### Choice of shear strain between [001] and [100] for a set mean nearest-neighbour distance of GePbSeS (Pmn2_1)

Which shear strain between [001] and [100] gives GePbSeS (Pmn2_1) a mean nearest-neighbour distance of 2.685 Å? The tolerance is 0.001 Å. Runs with PET-OMAD-S in UPET settle this. The permitted settings are 0, +1.5, +3 and +4.5 %. Runs at other settings are not possible.

Starting at 0 % gives a value of 2.693 Å. The first setting tried was the outermost one available. The value it produced was too high. Only one direction is left open. The next run uses +1.5 % and returns 2.685 Å. This lies within the tolerance, and the search ends.